At which share of Zr replaced by Sc does the transverse speed of sound of ZrB2 (P6/mmm) reach 6.80 km/s, within 0.07 km/s? PBEsol calculations in VASP answer this. The set of possible settings consists of 0, 33.3, 66.7 and 100 % and nothing in between.

A first run at 0 % returns 6.23 km/s. The first run uses the extreme setting and gives a value that is too low. Only settings on one side remain, so the search moves to 66.7 %, which gives 6.94 km/s.

The runs at 0 % and 66.7 % bracket the target. We try 33.3 % in between and obtain 6.58 km/s. Neither 33.3 % nor 66.7 % gives a result within the tolerance, although the target 6.80 km/s lies between them and no setting exists in between. The best available choice is 66.7 %, with 6.94 km/s. A linear estimate puts the target near 54 %.